**Screening films that contain lithium for a set value of electron affinity**

Which of 14 films that contain lithium has an electron affinity of 3.6 eV, within 0.2 eV? The electron affinity is calculated with r2SCAN in the unnamed plane-wave code, one candidate at a time.

For each candidate, the band gap is already available from previous calculations.

```
candidate         crystal structure                     film  band gap (eV)
Li2GeO3(100)                 Cmc2_1                    4.8 Å          4.442
Li5Zn7In2P7(110)                  –  14 Å, In at the surface          1.010
Li9Bi2Sb(001)                  Immm                   21.0 Å          0.990
LiCu2F5(001)                   Cmcm                    9.7 Å          0.805
LiSbO3(11-20)                   R-3                    7.8 Å          2.717
Li2ClF(11-20)                  P3m1                   10.7 Å          6.331
LiAgF4(001)                  P2_1/c                    8.1 Å          1.514
LiTaO3(11-20)                   R3c                    7.7 Å          3.602
LiAgCl2(10-10)                 R-3m                    8.6 Å          2.434
Li2SnF6(10-10)                P-31m                   17.5 Å          6.359
NaLiCl2(11-20)                 R-3m                   11.3 Å          5.561
LiH(110)                  rock salt                    8.5 Å          3.807
LiGe2N3(110)                 Cmc2_1                    9.6 Å          2.878
Li2NbBiO6(11-20)                R-3                    5.3 Å          1.696
```

Earlier results for films that contain lithium show that those with a larger band gap mostly have a smaller electron affinity. This guides the choice. The calculation for Li2NbBiO6(11-20), the first candidate, yields 5.4 eV. The value lies above the target. Next comes LiTaO3(11-20), which has a larger band gap, namely 3.602 eV, and gives 3.7 eV. The search is complete. This crystal is the one that was looked for.